Which biaxial strain in the (0001) plane gives Sc2Al3In2N7 (R3m) a band gap of 0.873 eV, within 0.020 eV? We answer this with PBEsol calculations in VASP. The answer has to come from a fixed set of settings, because runs are possible only at -3, -2, -1 and 0 %.

We start with −2 % and obtain 0.640 eV.

The result is below the target. To find the direction, we run at −1 % as well, and obtain 0.757 eV.

A linear estimate from the last two runs points to about 0.0 %. We run at 0 %, the closest setting we have, and get 0.866 eV.

The result matches 0.873 eV within the tolerance, which ends the search.